Search for the strain along [001] under uniaxial stress that brings the transverse strain of Mg4Zn3O7 (Cm) to 0.564 %, within 0.080 %, using PBEsol calculations in VASP. Calculations are limited to the settings -3, -1.5, +1.5 and +3 %.

First run at -3 %: 0.729 %.

As the value is too high and a crystal that is stretched in one direction usually shrinks across it, the search moves to -1.5 %. This gives 0.350 %.

The target of 0.564 % lies between the results of the neighbouring settings -3 % and -1.5 %. Both fall outside tolerance, so the search stops here. -3 % is the nearer, at 0.729 %. A straight line between them meets the target at roughly -2.3 %.